Among 12 crystals that contain zinc, one with a minimum direct gap of 3.5 eV, within 0.1 eV, is sought. Candidates are calculated one at a time with HSE06+D3(BJ) in VASP. These calculations use structures previously relaxed with PBEsol. For all candidates the mean atomic mass is known beforehand:

| candidate | mean atomic mass (u) |
|---|---|
| ZnSnSb2 (I-42d) | 107 |
| ZnO (wurtzite) | 41 |
| Zn5SnS6 (P3m1) | 53 |
| ZnCdTeSe (P3m1) | 96 |
| ZnS (zinc blende) | 49 |
| CdZnS2 (P3m1) | 60 |
| Zn3HgSe4 (Pm) | 89 |
| ZnGeCS (Pmm2) | 46 |
| MgZnO2 (P3m1) | 30 |
| ZnHgSe2 (P3m1) | 106 |
| ZnHgO2 (P3m1) | 74 |
| ZnCdSe2 (P3m1) | 84 |

For crystals that contain zinc, earlier results link a higher mean atomic mass to lower values of minimum direct gap in most cases, which guides the choice of candidate.

Calculated first, ZnSnSb2 gives 0.6 eV. Too low. Moving to a lower mean atomic mass, the next candidate is MgZnO2 (30 u), which yields 3.5 eV. That meets the target of 3.5 eV, and the search stops after two runs.